## The electron affinity of films with (11-20) faces: finding a match to a target

Which of 8 films with (11-20) faces has an electron affinity of 2.461 eV, within 0.070 eV? The electron affinity is calculated with HSE06 in VASP, one candidate at a time. These calculations use structures previously relaxed with PBEsol.

The band gap of the candidates, taken from earlier calculations, is listed below.

| candidate | crystal structure | film | band gap (eV) |
|---|---|---|---|
| AlIn2Sb2As(11-20) | P3m1 | 6.6 Å | 0.68 |
| YScIn2N4(11-20) | – | 7 Å, Y at the surface | 2.15 |
| Si3Ge(11-20) | P3m1 | 7.7 Å, H-capped | 2.37 |
| GaBP2(11-20) | P3m1 | 3.5 Å | 1.99 |
| CaCdAsBr(11-20) | P-6m2 | 7.2 Å | 2.45 |
| MgZn2S3(11-20) | P3m1 | 3.9 Å | 4.06 |
| Sn2SeS(11-20) | R-3m | 8.3 Å | 1.23 |
| CdHg2Se3(11-20) | P3m1 | 8.7 Å | 1.55 |

The choice is guided by earlier results for films with (11-20) faces: where the band gap is larger, values of electron affinity are mostly lower.

The first result, for YScIn2N4(11-20), is 2.643 eV. The value is too high, so Si3Ge(11-20) is tried next for its larger band gap of 2.37 eV. It gives 2.883 eV. Against the rule of thumb, Si3Ge(11-20) moved the result away from the target. The band gap alone does not decide, and the search continues. With the result too high, CaCdAsBr(11-20) is chosen next for its larger band gap of 2.45 eV. It gives 2.510 eV. That meets the target of 2.461 eV, and the search stops after three runs.